**A target longitudinal speed of sound among crystals that contain aluminium**

Which of 12 crystals that contain aluminium has a longitudinal speed of sound of 4.970 km/s, within 0.100 km/s? To find out, I calculated the longitudinal speed of sound with PW91 in GPAW 26.7.0 for one candidate after another. Each candidate is listed below with its mean atomic mass, known in advance.

```
candidate    structure  mean atomic mass (u)
AlN           wurtzite                  20.5
Al3Rh       Cu3Au type                  46.0
ScAl3       Cu3Au type                  31.5
AlP        zinc blende                  29.0
AlAs       zinc blende                  51.0
GaAlAs2          P-4m2                  61.6
GaAl3As4         P-43m                  56.3
AlSb       zinc blende                  74.4
Al4SbAs3         P-43m                  56.8
LuAl3       Cu3Au type                  64.0
Ga3AlAs4         P-43m                  67.0
LiAl3       Cu3Au type                  22.0
```

In my earlier results for crystals that contain aluminium, those with a higher mean atomic mass mostly have a lower longitudinal speed of sound. I used this to guide the choice, but only within crystals that contain aluminium. The first candidate was Al3Rh. Its longitudinal speed of sound came out as 6.021 km/s. The result was above the target, so the next run was Al4SbAs3, with its higher mean atomic mass of 56.8 u. It gave 5.438 km/s. The value lies above the target, so I went on to GaAlAs2, whose mean atomic mass is higher (61.6 u). It gave 5.257 km/s. Following a straight line through the last two results leads to a mean atomic mass of about 69.2 u. I ran Ga3AlAs4, the nearest remaining candidate at 67.0 u, and obtained 5.029 km/s. That matches the target of 4.970 km/s within the tolerance, which makes this crystal the one sought. The search took four runs.